My aim in this section is to find the share of Sn replaced by Nb at which SnSeS (C2/m) attains a lattice parameter a of 12.995 Å, to within 0.010 Å. The calculations were done with CHGNet 0.3.0+D3(BJ), using the chgnet package. Calculations are available only at the following settings: 0, 8.33, 12.5 and 25 %.

I started the search at 12.5 %, where the value comes out as 13.096 Å.

As the value is too high and its dependence on the setting is not yet known, I made a second run at 8.33 %. It gives 13.155 Å.

Drawing a straight line through the two most recent points, I expect the target at about 19.6 %. The nearest setting I can use is 25 %, giving 12.995 Å.

This meets the target of 12.995 Å within the tolerance, which concludes the search.